Target: a volume per atom of 21.932 Å³ ± 0.010 Å³ for ZrTiI2N2 (Pmm2). Parameter varied: strain along [100] under uniaxial stress. Method: PBE+D3(BJ), GPAW 26.7.0. No setting other than -2.4, -1.6, -0.8 and 0 % can be used in the runs.

Run 1, at 0 %, gives 22.110 Å³. The current result is too high. It is known that stretching a crystal usually gives it more volume, so the search moves to −0.8 %, where the value is 22.023 Å³. The last two runs, joined by a straight line, place the target at about −1.64 %. At −1.6 %, the nearest setting available, the result is 21.932 Å³. With this result inside the tolerance, the search is concluded.